Our question concerns LiLaHfTiO6 (F-43m): which pressure yields a volume per atom of 11.9 Å³ within 0.1 Å³? We proceed by running PET-MAD-S 1.6 calculations in UPET 0.3.1. Since calculations could be done at 0, 2.5, 5 and 10 GPa only, the question must be answered among these values.

We begin at 0 GPa and obtain 12.5 Å³. The value so far is too high. Since pressure lowers the volume per atom, the next setting to try is 2.5 GPa, which gives 12.3 Å³. That was in the right direction but fell short, so the next run is at 5 GPa, further along, which gives 12.2 Å³. Drawing a straight line through the last two results, we expect the target near 12.5 GPa. We therefore run at 10 GPa, the closest available setting, and obtain 11.9 Å³. The result is therefore acceptable and no further runs are needed.

The following table summarises each run in turn, from first to last.

```
pressure (GPa)  volume per atom (Å³)
0                               12.5
2.5                             12.3
5                               12.2
10                              11.9
```